Pressure required for a target mean nearest-neighbour distance of TaNb3S8 (Imm2)

At which pressure does the mean nearest-neighbour distance of TaNb3S8 (Imm2) reach 2.446 Å, within 0.001 Å? Calculations with r2SCAN+D3(BJ) in VASP 6.6.1 answer this. Runs can be performed at 0, 1.5, 3 and 4.5 GPa and at no other setting.

A first run at 0 GPa yields 2.463 Å. Because pressure usually brings the atoms closer together, a value that is too high calls for a move to 1.5 GPa. That setting gives 2.457 Å.

A linear estimate from the last two runs puts the target near 4.2 GPa. The closest setting available is 4.5 GPa, which gives 2.446 Å. The result is within the tolerance, so the search stops here, after three runs.

The table lists every run above in the order in which it was made.

<table>
<tr><th>pressure (GPa)</th><th>mean nearest-neighbour distance (Å)</th></tr>
<tr><td>0</td><td>2.463</td></tr>
<tr><td>1.5</td><td>2.457</td></tr>
<tr><td>4.5</td><td>2.446</td></tr>
</table>